**Adjustment of strain along [110] under uniaxial stress to reach a set density for PdRh (P4/mmm)**

For PdRh (P4/mmm), the strain along [110] under uniaxial stress giving a density of 12.363 g/cm³, to within 0.006 g/cm³, was sought through a series of calculations with SCAN in VASP. The runs were restricted to the following settings: -3.6, -2.4, -1.2 and 0 %.

The run at 0 % came first and gave 12.307 g/cm³. It was known that stretching a crystal usually lowers its density. As the value was too low, -1.2 % was chosen next, and it gave 12.343 g/cm³.

A linear estimate from the last two runs gave about -1.9 %, and the calculation was therefore made at -2.4 %, the nearest setting, yielding 12.374 g/cm³. No setting met the tolerance. The target of 12.363 g/cm³ fell between the results for the neighbouring settings -2.4 % and -1.2 %, yet both missed it. -2.4 % came closest, at 12.374 g/cm³. Linear interpolation between the two placed the target at about -2.0 %.